## Picking out one of the sheets that contain iodine by its electron affinity

Which of 10 sheets that contain iodine has an electron affinity of 5.54 eV, within 0.07 eV? To find out, we calculate the electron affinity with LDA in GPAW, one candidate at a time. Keep in mind that a different method, rev-vdW-DF2, was used to relax the crystal structures before these calculations were done. The following table gives, for each candidate, the band gap found in earlier calculations.

```
candidate          form  band gap (eV)
TlI            3 layers           2.09
PbI2       single layer           2.49
TlAuI4     single layer           0.59
Sn2SbS2I3  single layer           1.08
Ge2IN      single layer           0.84
LiAgReI6   single layer           0.23
Na2ReI6        2 layers           0.47
MnI2           2 layers           0.72
BiIO       single layer           1.42
TiMnI6         2 layers           0.26
```

Among sheets that contain iodine, earlier results show that the electron affinity is mostly smaller when the band gap is larger. This guided which candidate we tried.

First we calculate PbI2, which gives 3.81 eV. We need to bring the value up, so the next crystal should have a smaller band gap. We pick Ge2IN (0.84 eV) and get 4.53 eV. This is too low, so we next take a crystal with a smaller band gap: LiAgReI6, whose band gap is 0.23 eV. It gives 5.57 eV. So this is the crystal that was sought, and the search ends at this point.